BaSrTi2O6 (Cm): setting the band gap through the choice of strain along [010] under uniaxial stress

To find the strain along [010] under uniaxial stress at which BaSrTi2O6 (Cm) has a band gap of 1.971 eV (within 0.004 eV), I ran a series of PBEsol calculations in SIESTA 5.4.2. Runs are possible at -1.5, -1, -0.5 and 0 % and at no other settings.

At 0 %, the calculation gives 1.885 eV. With the first run at the end of the available range giving a value that is too low, all remaining settings lie on one side of it. Of these, -1 % is tried next and gives 1.937 eV.

A straight line through the last two runs reaches the target at about -1.65 %. The nearest available setting is -1.5 %, which gave 1.971 eV. This agrees with 1.971 eV within the tolerance, so no further runs are needed.

All of the runs discussed so far are collected in the following table, in the sequence in which they were performed.

| strain (%) | band gap (eV) |
|---|---|
| 0 | 1.885 |
| -1 | 1.937 |
| -1.5 | 1.971 |